The task is to find, among 11 films with (110) faces, one whose surface energy is 0.570 J/m² within 0.050 J/m². Candidates are calculated one by one with r2SCAN, using VASP 6.6.1. Values of the mean nearest-neighbour distance, known from earlier calculations, are available for all candidates and are gathered below.

<table>
<tr><th>candidate</th><th>crystal structure</th><th>film</th><th>mean nearest-neighbour distance (Å)</th></tr>
<tr><td>MgPb2Te2Se(110)</td><td>I4mm</td><td>9.4 Å</td><td>2.90</td></tr>
<tr><td>SnO2(110)</td><td>rutile</td><td>13.5 Å</td><td>2.03</td></tr>
<tr><td>SrCl2(110)</td><td>fluorite</td><td>7.3 Å</td><td>2.96</td></tr>
<tr><td>MgSiAs2(110)</td><td>I-42d</td><td>8.4 Å</td><td>2.38</td></tr>
<tr><td>CsCl(110)</td><td>CsCl type</td><td>5.6 Å</td><td>3.50</td></tr>
<tr><td>MgSe(110)</td><td>zinc blende</td><td>8.4 Å</td><td>2.51</td></tr>
<tr><td>Ba2YTaO6(110)</td><td>Fm-3m</td><td>11.9 Å</td><td>2.16</td></tr>
<tr><td>Zn2CdS3(110)</td><td>Cmc2_1</td><td>11.7 Å</td><td>2.33</td></tr>
<tr><td>FeSi2(110)</td><td>fluorite</td><td>3.8 Å</td><td>2.26</td></tr>
<tr><td>Na3Sb(110)</td><td>Fm-3m</td><td>5.3 Å</td><td>3.06</td></tr>
<tr><td>HfTaB2(110)</td><td>P4/mmm</td><td>4.7 Å</td><td>2.29</td></tr>
</table>

In the search that follows, one guide is the trend seen earlier for films with (110) faces: where the mean nearest-neighbour distance is larger, the surface energy is mostly lower. The first candidate is Ba2YTaO6(110), whose surface energy comes out at 1.467 J/m². Since the value exceeds the target, the search moves to MgPb2Te2Se(110), whose mean nearest-neighbour distance of 2.90 Å is larger. Its result is 0.240 J/m². Since the value falls short of the target, the search moves to MgSe(110), whose mean nearest-neighbour distance of 2.51 Å is smaller. Its result is 0.537 J/m². Since this falls within the tolerance, the search is complete and this crystal is the answer.